**Tuning the strain normal to the plane of ZnCd2WN4 (Pc) by biaxial strain in the (001) plane**

The aim was to find the biaxial strain in the (001) plane at which the strain normal to the plane of ZnCd2WN4 (Pc) came to 1.60 %, within 0.20 %. The runs used PBEsol in VASP. Only a fixed set of settings was available for the simulations: -1.5, -0.75, +0.75 and +1.5 %.

Starting at +0.75 %, the calculation returned −0.82 %. With the current value too low, the search drew on a basic fact: a crystal that is stretched in a plane usually gets thinner across it. Following it, the next run was made at −1.5 % and gave 1.70 %. This result fell within the tolerance, so no further runs were needed. In all, the search took two runs.